For Al3Ga2Sb5 (Imm2), I determine with PBEsol calculations in VASP the biaxial strain in the (100) plane at which the band gap comes to 0.715 eV within 0.010 eV. Calculations were feasible at -2.25, -1.5, -0.75 and 0 % and at no other setting.

At 0 %, the first calculation yields 0.781 eV. My first result, obtained at one limit of the settings, exceeded the target. With only one direction left to explore, I ran -1.5 % next and obtained 0.634 eV. The last two runs, joined by a straight line, put the target at roughly -0.67 %. At -0.75 %, the nearest available setting, I find 0.714 eV. This is close enough to 0.715 eV to meet the tolerance, and I stopped there.